The task was to find which of 13 crystals of three elements had a density of 6.27 g/cm³, within 0.20 g/cm³. The density was calculated with PET-OMat-S in UPET for one candidate at a time. The following table lists the candidates with their mean atomic mass, which did not need to be calculated.

```
candidate	structure	mean atomic mass (u)
Nb3Mo2N5	C2/m	54.1
KTlO2	R-3m	68.9
Al4PN3	Pm	22.6
NiPt3W	Cm	165.6
LaZnCu	Imm2	89.3
AgAuSn8	C222	125.5
Cu3AuBr4	I4/mmm	88.4
Na5BrCl4	R-3m	33.7
MnNi4Ge3	Im-3m	63.4
Ga3AlN4	P-43m	36.5
Y2Se2S	P-6m2	73.6
GeSn3C2	P3m1	75.5
TiMnSi2	P2_1	39.7
```

Among crystals of three elements, a higher mean atomic mass had mostly come with a higher density in earlier results, so this trend was followed when picking candidates.

The search began with Cu3AuBr4. Its density came out as 7.03 g/cm³. The value was too high. The next candidate therefore had a lower mean atomic mass: GeSn3C2, with 75.5 u, which gave 6.18 g/cm³. This was the crystal that was being looked for, so the search ended.